The search asks which of 16 crystals of space group R-3m has a bulk modulus of 148 GPa, within 8 GPa. The bulk modulus is calculated with PET-MAD-S 1.6+D3(BJ) in UPET, one candidate at a time. Earlier calculations supply the volume per atom of the candidates, and the table below gathers these values.

```
candidate  volume per atom (Å³)
Bi2Se3                    28.79
MgI2                      33.90
Bi2Te3                    35.01
MgBr2                     26.48
AgBiF4                    15.34
Li5Br2Cl3                 17.70
LiBiF4                    13.41
NaBiF4                    14.69
BaSr3F8                   16.93
MgCl2                     22.14
Hf3Si3N8                  10.59
Sb2Se3                    27.06
KCoO2                     10.89
RbYF4                     16.74
B6Sb                      10.14
ZnGeN2                     9.37
```

Among crystals of space group R-3m, earlier results indicate that a larger volume per atom mostly goes with a lower bulk modulus, so the search was steered by the volume per atom of each candidate. Calculating AgBiF4 first yields a bulk modulus of 72 GPa. To bring the value up, the search turns to B6Sb, which has a smaller volume per atom of 10.14 Å³. Its result is 179 GPa. A linear estimate from the last two results suggests a volume per atom of about 11.65 Å³. Among the crystals not yet calculated, KCoO2 is the closest, at 10.89 Å³, and its result is 146 GPa. That result matches the target of 148 GPa, so this crystal is the one that was sought.